Tuning the biaxial strain in the (0001) plane to reach a chosen density of states near the Fermi level for LaHg2 (P6/mmm)

For LaHg2 (P6/mmm), the question was which biaxial strain in the (0001) plane would bring the density of states near the Fermi level to 0.818 states/eV per atom, within 0.008 states/eV per atom. Runs with revPBE in GPAW were made to settle it. Before these calculations, the crystal structures had been relaxed with PBE. Runs could be carried out only at -3, -2, -1 and 0 %, so the search was restricted to these settings.

A first run was made at -2 %. It gave 0.840 states/eV per atom.

Too high, but one run alone did not reveal which way to move. A run at -1 % followed and gave 0.800 states/eV per atom.

Between -2 % and -1 % there were no further settings to try. The target, 0.818 states/eV per atom, lay between their results, and both missed it by more than the tolerance. The closest result was 0.800 states/eV per atom, from -1 %. A linear interpolation reached the target at about -1.4 %.